## Finding the share of In replaced by Sc that gives NaInS2 (R-3m) a target maximum zone-centre vibration frequency

I searched for the share of In replaced by Sc that gives NaInS2 (R-3m) a maximum zone-centre vibration frequency of 299 cm⁻¹, accepting a deviation of 3 cm⁻¹. All runs used PET-OMAD-S with UPET. Please keep in mind that only 0, 33.3, 66.7 and 100 % can be computed. Intermediate settings are not accessible.

At 100 %, the calculation gives 338 cm⁻¹. With the first run at the end of the available range giving a value that is too high, all remaining settings lie on one side of it. Of these, 66.7 % is tried next and gives 321 cm⁻¹. A straight line through the last two runs reaches the target at about 24 %. The nearest available setting is 33.3 %, which gave 297 cm⁻¹. This meets the target within the tolerance. The search is complete after three runs.